Among 14 sheets that contain molybdenum, we look for a minimum direct gap of 2.52 eV, within 0.03 eV. One candidate at a time, rev-vdW-DF2 calculations in CP2K 2026.2 give the minimum direct gap. The table below lists the mean nearest-neighbour distance of each candidate from earlier calculations.

| candidate | form | mean nearest-neighbour distance (Å) |
|---|---|---|
| MoSeS | single layer | 2.4616 |
| MoO3 | single layer | 1.7767 |
| WMoSe2S2 | 2 layers | 2.4596 |
| WMoO6 | 2 layers | 1.7841 |
| WMoTe3Se | single layer | 2.6527 |
| W2MoSe2S4 | single layer | 2.4406 |
| MoTe2 | 2 layers | 2.7540 |
| WMoTe3S | 2 layers | 2.5939 |
| MoTeSe | single layer | 2.6142 |
| W2MoSe3S3 | 2 layers | 2.4560 |
| WMoS4 | 2 layers | 2.4103 |
| MoTeS | single layer | 2.5403 |
| WMoSeS3 | single layer | 2.4327 |
| MoSe2 | 2 layers | 2.5487 |

For sheets that contain molybdenum, earlier results link a larger mean nearest-neighbour distance to a smaller minimum direct gap in most cases, and we pick candidates accordingly.

We begin with W2MoSe3S3 and obtain a minimum direct gap of 1.48 eV. Since the value is too low, we try WMoO6, which has a smaller mean nearest-neighbour distance (1.7841 Å). It gives 1.39 eV. WMoO6 moves the result away from the target, which shows the limits of the mean nearest-neighbour distance as a guide. We need a higher result, so we take MoO3, with a smaller mean nearest-neighbour distance of 1.7767 Å. The calculation gives 2.53 eV. So this crystal is the one we look for, found after three runs.